## The shear modulus across crystals of space group I-4 and the search for a target value

We ask which of 12 crystals of space group I-4 has a shear modulus of 62.6 GPa, within 2.0 GPa, and calculate the shear modulus one candidate at a time with PBE in VASP. The table below lists the volume per atom of every candidate from earlier calculations.

```json
[
  {"candidate": "ZnAlInSe4", "volume per atom (Å³)": 26.471},
  {"candidate": "ScAl2InN4", "volume per atom (Å³)": 12.771},
  {"candidate": "Al2CuAgS4", "volume per atom (Å³)": 20.145},
  {"candidate": "Mg4NbAlO8", "volume per atom (Å³)": 12.890},
  {"candidate": "Ga2CdSe4", "volume per atom (Å³)": 27.015},
  {"candidate": "ZnGa2Se4", "volume per atom (Å³)": 25.060},
  {"candidate": "MgZnCd2Te4", "volume per atom (Å³)": 33.997},
  {"candidate": "Si9Ge", "volume per atom (Å³)": 20.717},
  {"candidate": "Ca2WSeO8", "volume per atom (Å³)": 13.261},
  {"candidate": "BPO4", "volume per atom (Å³)": 11.023},
  {"candidate": "MgZnCd2S4", "volume per atom (Å³)": 23.701},
  {"candidate": "Ga2CdS4", "volume per atom (Å³)": 23.534}
]
```

Among crystals of space group I-4, a larger volume per atom mostly goes with a lower shear modulus, according to earlier results. The search uses this to pick the next candidate. For ZnAlInSe4, the first candidate, we obtain a shear modulus of 19.8 GPa. The result falls short of the target. We therefore pick BPO4, whose volume per atom is smaller at 11.023 Å³, and obtain 60.9 GPa. With this result the search finds its crystal and stops after two runs.